Which biaxial strain in the (10-10) plane gives MgCo6Ge6 (P6/mmm) an in-plane stress of -2.84 GPa, within 0.30 GPa, is the question here, and calculations with SevenNet-0 in SevenNet settle it. Runs are available at -1, -0.5, +0.5 and +1 % and at no other settings.

A first run at -0.5 % returns -1.29 GPa. The current result is too high, and more stretching needs more tensile stress. The next run therefore uses -1 % and yields -2.67 GPa. With this result inside the tolerance, the search concludes.